The aim is to find the share of Al replaced by Ga that brings the formation energy of MgAl2O4 (R3m) to -2.32 eV/atom, within 0.04 eV/atom. This is done by a sequence of calculations with PBEsol in VASP 6.6.1. The settings open to calculation are restricted to 0, 25, 50, 75 and 100 %.

At 0 %, the first run yields -3.04 eV/atom. The first run was made at the outermost setting available, and the value it gave lies below the target. Only settings on one side therefore remain, and the next run is made at 50 %, which gives -2.65 eV/atom. A straight line through the last two runs reaches the target at about 92 %. The nearest available setting is 100 %, which gives -2.23 eV/atom. With the target enclosed by the runs at 50 % and 100 %, the intermediate setting 75 % is chosen next. It gives -2.44 eV/atom. Between 75 % and 100 %, which are adjacent among the available settings, the result passes through the target of -2.32 eV/atom. Neither setting, however, gives a value within the tolerance. The nearest value, -2.23 eV/atom, is found at 100 %, and a straight line between the two results meets the target at about 89 %.